The density of MnGaCo2 (Heusler) as a function of the strain along [110] under uniaxial stress

The question here is at which strain along [110] under uniaxial stress the density of MnGaCo2 (Heusler) comes to 8.89 g/cm³, to within 0.01 g/cm³. Calculations with PBEsol in the unnamed code are used to find it. Keep in mind that runs are possible at 0, +1.5, +3 and +4.5 % and at no other settings.

We start with 0 % and obtain 9.01 g/cm³. We know that stretching a crystal usually lowers its density. With the current value too high, this points to +1.5 % as the next setting, and the run there gives 8.96 g/cm³. Fitting a straight line to the last two points, we expect the target at roughly +3.6 %. The closest available choice, +3 %, yields 8.89 g/cm³. The result is within the tolerance of the target value, so no further runs are needed. In total the search took three runs.